### Screening of crystals of space group P4/mmm that contain bromine by lattice parameter a

The question is which of 9 crystals of space group P4/mmm that contain bromine has a lattice parameter a of 5.904 Å, within 0.030 Å. Candidates were calculated one after another with SCAN using VASP 6.6.1. For all candidates, the mean atomic mass is known in advance, as listed below.

| candidate | mean atomic mass (u) |
|---|---|
| CsGeI2Br | 107.85 |
| CsPbI2Br | 134.76 |
| CsSnBrCl2 | 80.48 |
| KBaI2Br | 102.03 |
| Ca2SnPBr3 | 67.08 |
| CsSnI2Br | 117.06 |
| Mg2SnPBr3 | 62.57 |
| KCdI2Br | 97.04 |
| RbPbI2Br | 125.27 |

Among crystals of space group P4/mmm that contain bromine, a higher mean atomic mass has been found in earlier results to go mostly with a larger lattice parameter a, and the choice of candidates was guided accordingly.

For CsGeI2Br, the first candidate, the calculation gave 5.952 Å. A crystal with a lower mean atomic mass was needed after this high value, and KBaI2Br, at 102.03 u, was calculated, giving 6.732 Å. For KBaI2Br, the value departed from the target, showing that the mean atomic mass is not all that matters. The search went on. As the value exceeded the target, Ca2SnPBr3, whose mean atomic mass is lower at 67.08 u, was calculated next and gave 5.925 Å. This crystal is thus the one that was looked for, and no further candidates were calculated.